## Searching crystals that contain phosphorus for a target band gap

The band gap should be 0.791 eV, within 0.060 eV. Candidates: 13 crystals that contain phosphorus, calculated in turn with PBE+D3 in GPAW 26.7.0. The calculations used structures previously relaxed with PBE. Each candidate's mean atomic mass is known in advance, as follows:

```
candidate          mean atomic mass (u)
GaInSbP (R3m)                     84.32
HgPSe2 (R-3m)                     97.38
AlInP2 (P-4m2)                    50.94
GaInAsP (P3m1)                    72.61
AlGa2InAs2P2 (Pm)                 61.63
Al2PN (P3m1)                      24.74
AlGaIn6P8 (P1)                    64.59
Ba2ZnBiP (Ima2)                  116.00
Ga3InP4 (Pm)                      55.99
GaP (zinc blende)                 50.35
Al2Ga2InAs4P (Cm)                 63.89
InBSbP (P3m1)                     69.59
Al2AsP (P-4m2)                    39.96
```

The choice of candidates follows a trend seen earlier for crystals that contain phosphorus. Those with a higher mean atomic mass mostly have a smaller band gap.

Ba2ZnBiP is calculated first and gives 0.329 eV.

Too low, so a crystal with a lower mean atomic mass is next: HgPSe2 (mean atomic mass 97.38 u). It gives 0.000 eV.

HgPSe2 does not follow the trend in mean atomic mass and moves away from the target. Proceeding with the remaining candidates. To bring the value up, AlGaIn6P8 is chosen for its lower mean atomic mass (64.59 u). Result: 0.757 eV.

This crystal matches the target within the tolerance, which ends the search after three runs.